I ask which of 13 crystals of space group P-3m1 has a maximum zone-centre phonon frequency without LO shift of 795.6 cm⁻¹, within 20.0 cm⁻¹, and calculate the maximum zone-centre phonon frequency without LO shift one candidate at a time with r2SCAN in the unnamed plane-wave code.

For each candidate, earlier calculations provide the mean nearest-neighbour distance, which I list below.

```
candidate,mean nearest-neighbour distance (Å)
HfTaC2,2.30
Y2CN2O2,1.80
Nb2W,2.81
TaNb2C3,2.23
SrCa2F6,2.36
Mg2GeO4,1.85
Zr4Al2CN,2.46
MgBe2P2,2.30
AlInCu2O4,1.90
Ti2TaC2N,2.16
Hf2TaC2N,2.26
In3Ag2,2.88
Zr2TaC2N,2.28
```

Earlier results for crystals of space group P-3m1 show that those with a larger mean nearest-neighbour distance mostly have a lower maximum zone-centre phonon frequency without LO shift. I use this trend to guide the choice of the next candidate. A first calculation for SrCa2F6 yields 401.4 cm⁻¹. The value lies below the target, so I select Ti2TaC2N, with a smaller mean nearest-neighbour distance of 2.16 Å. I find 661.4 cm⁻¹. With the result below the target, I move to AlInCu2O4, whose mean nearest-neighbour distance of 1.90 Å is smaller. The calculation gives 761.6 cm⁻¹. Drawing a straight line through the two most recent results, I place the target at a mean nearest-neighbour distance of about 1.81 Å. Among those left, Y2CN2O2 (1.80 Å) lies nearest and gives 2136.0 cm⁻¹. From a linear estimate based on the last two results, I expect the target near a mean nearest-neighbour distance of 1.90 Å. The nearest remaining candidate is Mg2GeO4, at 1.85 Å, which yields 802.3 cm⁻¹. I therefore take this crystal as the one I was looking for, since its result meets the target within the tolerance. In total I made five runs.